## Setting the density of CdCu2SnTe4 (I-42m) through the pressure

We determine the pressure for which the density of CdCu2SnTe4 (I-42m) comes to 6.34 g/cm³, within 0.01 g/cm³, by a sequence of calculations with LDA in CP2K 2026.2. At settings other than 0, 0.5, 1 and 1.5 GPa, no runs could be done.

The calculation at 1.5 GPa serves as a starting point and gives 6.38 g/cm³. The current result is too high, and pressure raises the density. This fixes the side on which the next setting is chosen. At 1 GPa the calculation gives 6.32 g/cm³. The search ends without a setting that satisfies the tolerance. The results for 1 GPa and 1.5 GPa, which are neighbours in the available range, enclose the target of 6.34 g/cm³. The closer one belongs to 1 GPa and equals 6.32 g/cm³. The linear estimate for the target is 1.17 GPa.